Volume per atom of NiS (NiAs type) as a function of biaxial strain in the (0001) plane

This memo describes a search for the biaxial strain in the (0001) plane at which NiS (NiAs type) has a volume per atom of 13.352 Å³, with a tolerance of 0.020 Å³. The calculations use rSCAN in VASP. Only the following settings can be evaluated: -1, 0, +1 and +2 %.

The first run, at 0 %, gives 13.076 Å³.

The value so far is too low. Since stretching a crystal usually gives it more volume, the next run uses +2 %, which gives 13.362 Å³. This satisfies the tolerance, and the search is concluded.